At what biaxial strain in the (0001) plane does the density of In7As2P5 (R3m) reach 4.756 g/cm³, to within 0.007 g/cm³? This question is addressed here by calculations with PBE in VASP. The set of settings at which calculations were possible is limited to 0, +0.5, +1 and +1.5 %.

The first calculation, at 0 %, gives 4.809 g/cm³. At this stage the result is too high. It is known that stretching a crystal usually lowers its density, and the search therefore moves to +0.5 %. This setting gives 4.775 g/cm³. The last two results, joined by a straight line, indicate a setting of about +0.78 %. The next run uses the closest available value, +1 %, and gives 4.740 g/cm³. No setting satisfies the requirement. The target, 4.756 g/cm³, falls between the results obtained with the neighbouring settings +0.5 % and +1 %, and neither is within the tolerance. Setting +1 % comes nearest, with 4.740 g/cm³. Interpolating linearly between the two gives approximately +0.77 %.

For reference, the table below lists every run discussed so far, arranged in the order of execution.

| strain (%) | density (g/cm³) |
|---|---|
| 0 | 4.809 |
| 0.5 | 4.775 |
| 1 | 4.740 |